# Adjusting the pressure to reach a set melting point in PtSi (Pnma)

At which pressure does the melting point of PtSi (Pnma) come to 1570.44 K, within 10.00 K? This was determined from r2SCAN calculations performed in VASP. Melting was simulated with a machine-learned potential, and the result corrected to r2SCAN. Runs are available at 0, 4, 8 and 12 GPa and at no other settings.

We began at 0 GPa, which yielded 1354.92 K. An extreme setting was used for the first run, and its value fell short of the target. The remaining candidates therefore all lay to one side of it. Moving to 8 GPa gave 1571.49 K.

With this value inside the tolerance, the search was concluded. Interpolating the results, a value of exactly 1570.44 K would be expected at approximately 7.96 GPa.